The aim here is to find the strain along [11-20] under uniaxial stress at which SiGe (wurtzite) has a maximum zone-centre phonon frequency without LO shift of 442.44 cm⁻¹, to within 0.80 cm⁻¹. The runs were done with Tersoff in LAMMPS. Calculations are available only at the following settings: -2.4, -1.2, 0, +1.2 and +2.4 %.

Starting from 0 %, the first result is 446.54 cm⁻¹. That is too high, and one run alone does not show which way to move, so a second run was made at -2.4 %. It gives 462.06 cm⁻¹.

The last step went the wrong way, so the next run is at +1.2 %, on the other side. It gives 444.98 cm⁻¹. That moved toward the target without reaching it. Going further, to +2.4 %, gives 442.92 cm⁻¹. That meets the target within the tolerance, which ends the search after four runs.